## Search over share of Zn replaced by Co for a target lattice parameter b in MgZn3Cd2O6 (Cm)

At which share of Zn replaced by Co does the lattice parameter b of MgZn3Cd2O6 (Cm) come to 3.361 Å, to within 0.001 Å? Calculations with PBE in Quantum ESPRESSO are used to answer this. Calculations are available only at the following settings: 0, 33.3, 66.7 and 100 %.

A first calculation at 0 % returns 3.388 Å.

At the extreme setting used first, the value was too high. This leaves only the settings on one side to be tried. The run at 66.7 % gives 3.365 Å.

The change went the right way but fell short of the target. The setting is therefore moved further, to 100 %, where the result is 3.361 Å.

This lies within the tolerance around the target of 3.361 Å, and the search ends after three runs.

Each of the preceding runs appears below, listed in the order of calculation.

| share replaced (%) | b (Å) |
|---|---|
| 0 | 3.388 |
| 66.7 | 3.365 |
| 100 | 3.361 |